At which share of Se replaced by Te does the ionisation energy of GeSe (single layer) come to 4.35 eV, within 0.01 eV? This is answered with PBE in Quantum ESPRESSO. The calculations cover only the settings 0, 25, 50, 75 and 100 %.

A first run is made at 75 %. The result is 4.29 eV.

This is too low. One run does not show which way to go. So a second run is made at 100 %. It gives 4.23 eV.

A straight line through the last two points crosses the target at about 50 %. The run at 50 %, the nearest setting, gives 4.35 eV.

The target is met at 50 %, with 4.35 eV. In total, three runs were made.